Goal: which of 14 crystals that contain barium has a Young's modulus of 63 GPa, within 9 GPa? Young's modulus calculated one candidate at a time, with PBEsol in the unnamed plane-wave code. Earlier calculations give the formation energy of each candidate. They are listed below.

```
candidate	structure	formation energy (eV/atom)
Ba2CaNb4PbO12	I4/mmm	-2.6977
Ba2TiRuO6	P4/mmm	-2.5583
Ba3GaO5	I4/mcm	-2.3613
BaNaZr2O6	P4/mmm	-2.8825
Ba2Mn2As2O	P6_3/mmc	-1.0084
Ba2TiPbO6	P4/mmm	-2.4563
Ba2HfNbO6	P4/mmm	-3.1742
Ba2FeHgS4	P4/mmm	-1.1581
Ba2LaTaO6	C2/m	-3.1704
BaNa2CdSb2	Pmc2_1	-0.6196
BaMgSO	Cmcm	-2.2682
Ba2TiSnO6	Amm2	-2.7649
BaS	rock salt	-2.1604
Ba8As4H2O	I4/mmm	-1.2024
```

We pick using a trend seen before in crystals that contain barium. Those with a higher formation energy mostly have a lower Young's modulus. The trend is not assumed beyond crystals that contain barium.

Began with Ba2LaTaO6, which gives 119 GPa.

The value is too high. With a higher formation energy of -2.6977 eV/atom, Ba2CaNb4PbO12 is next and gives 191 GPa.

Ba2CaNb4PbO12 does not follow the rule. Other factors besides formation energy matter. Going on. Over target, so higher formation energy next. Candidate Ba8As4H2O, formation energy -1.2024 eV/atom. Result: 52 GPa.

This is below the target, so a crystal with a lower formation energy is next: BaS, with -2.1604 eV/atom. It gives 66 GPa.

That matches the target of 63 GPa. This is the crystal we looked for.